We determine the pressure at which ZnAu (CsCl type) has a mean nearest-neighbour distance of 2.6685 Å. The tolerance is 0.0030 Å. Calculations use r2SCAN as implemented in GPAW. Calculations are available only at 0, 4, 8 and 12 GPa.

The initial setting is 4 GPa. It yields 2.7094 Å.

The current result is too high. It is known that pressure usually brings the atoms closer together. This points to 8 GPa, which yields 2.6879 Å.

A linear estimate places the target near 11.6 GPa. The closest available setting is 12 GPa. The run gives 2.6688 Å.

With this result inside the tolerance, the search stops.